# Search among crystals of space group P3m1 for a given basal-plane lattice thermal conductivity at 300 K

The target was a basal-plane lattice thermal conductivity at 300 K of 6.34 W/(m K), within 1.00 W/(m K), among 13 crystals of space group P3m1. Each candidate was calculated separately with PBEsol in the unnamed plane-wave code.

Earlier calculations had already given the transverse speed of sound of every candidate. These values were as follows.

```
candidate    transverse speed of sound (km/s)
Al6SbAs4P                               3.176
Pb3TeSeS                                1.895
Ga6SbP5                                 3.061
Al5GaN6                                 5.567
Mg2Zn2TeS3                              2.341
AlIn5As2P4                              2.496
MgCd5Te4Se2                             1.565
ZnCdSe2                                 1.890
Cd5HgTe4Se2                             1.485
ZnCdO2                                  1.940
Al2In4As5P                              2.477
AlGaSbAs                                2.629
AlIn5Sb3As3                             2.072
```

In earlier results for crystals of space group P3m1, those with a higher transverse speed of sound had mostly shown a higher basal-plane lattice thermal conductivity at 300 K. The candidates were selected on this basis.

First, AlIn5As2P4 was calculated, giving 12.98 W/(m K). A result that high called for a lower transverse speed of sound. The next candidate, Mg2Zn2TeS3, with a transverse speed of sound of 2.341 km/s, gave 5.91 W/(m K). This was the crystal that had been looked for, and the search ended.